PET-OMat-S calculations in UPET, one candidate at a time, seek a longitudinal speed of sound of 6.6 km/s (within 0.1 km/s) among 8 crystals of space group Pmmm.

Values of mean nearest-neighbour distance for the candidates, taken from earlier calculations:

```
candidate  mean nearest-neighbour distance (Å)
NbW2Mo                                    2.77
Ti2HgSn                                   2.98
NiCuAgSn                                  2.69
Ti2ZnSn                                   2.83
Co2CuPt                                   2.48
NiS3                                      2.41
Al8Co3Ru5                                 2.54
TiAlCoRh                                  2.58
```

For crystals of space group Pmmm, earlier results link a larger mean nearest-neighbour distance mostly to a lower longitudinal speed of sound. The search uses this to choose candidates.

The search starts with NbW2Mo, whose longitudinal speed of sound comes out as 5.3 km/s.

This is too low, so a crystal with a smaller mean nearest-neighbour distance comes next: Al8Co3Ru5, with 2.54 Å. It gives 6.6 km/s.

With the result inside the tolerance of the target, this crystal is the one sought. The search took two runs.